# Choosing the biaxial strain in the (111) plane for a set minimum direct gap in SrTiO3 (cubic perovskite)

At which biaxial strain in the (111) plane does the minimum direct gap of SrTiO3 (cubic perovskite) reach 4.19 eV, within 0.01 eV? Calculations with GLLB-SC in GPAW 26.7.0 answer this. All calculations start from structures relaxed with r2SCAN. The available settings are limited to -4.5, -3, -1.5 and 0 %.

The search starts at 0 %. The result is 4.22 eV. At the extreme setting of the first run, the value is too high. This leaves settings on one side only. The search moves to −1.5 %. It gives 4.19 eV. This meets the target of 4.19 eV. The search took two runs.